# Looking through films with (11-20) faces that contain chlorine for a given ionisation energy

The goal is an ionisation energy of 5.41 eV, with a tolerance of 0.10 eV, among 11 films with (11-20) faces that contain chlorine. We work through them one by one with PBEsol calculations in VASP. Earlier calculations give us the band gap for each candidate. They are collected here:

| candidate | crystal structure | film | band gap (eV) |
|---|---|---|---|
| K5Br2Cl3(11-20) | R-3m | 9.0 Å | 4.1 |
| YH2Cl(11-20) | P6/mmm | 3.8 Å | 2.6 |
| Tl2BrCl(11-20) | R-3m | 4.5 Å | 3.6 |
| Ag2BrCl(11-20) | R-3m | 7.9 Å | 1.0 |
| Ba2PCl(11-20) | R-3m | 4.6 Å | 1.4 |
| Li4NCl(11-20) | R-3m | 7.2 Å | 1.5 |
| CuAgBrCl(11-20) | P3m1 | 6.0 Å | 1.5 |
| LiInAsCl(11-20) | R3m | 4.2 Å | 2.1 |
| CuCl(11-20) | wurtzite | 7.4 Å | 1.4 |
| NaLiCl2(11-20) | R-3m | 7.5 Å | 4.8 |
| Cd4BiPCl2(11-20) | – | 9 Å, Bi at the surface | 0.7 |

The choice is guided by earlier results for films with (11-20) faces that contain chlorine, in which a larger band gap mostly came with a higher ionisation energy.

So we try Ba2PCl(11-20) first, and the ionisation energy is 2.98 eV. Since that's too low, we look for a larger band gap. For NaLiCl2(11-20) the band gap is 4.8 eV, and the result is 6.54 eV. A linear estimate from the last two results points to a band gap of roughly 3.7 eV. So we take Tl2BrCl(11-20), whose band gap is 3.6 eV, and get 5.81 eV. A straight line through the last two results puts the target at a band gap of about 2.9 eV. Of the crystals left, YH2Cl(11-20) comes nearest with 2.6 eV, and it gives 5.90 eV. Against what the rule of thumb suggests, YH2Cl(11-20) takes us further from the target, which shows the band gap isn't the whole story. We're over the target, so the next candidate should have a smaller band gap. LiInAsCl(11-20) has 2.1 eV, and it comes out at 5.39 eV. This result falls within the tolerance, which makes this crystal the one being looked for.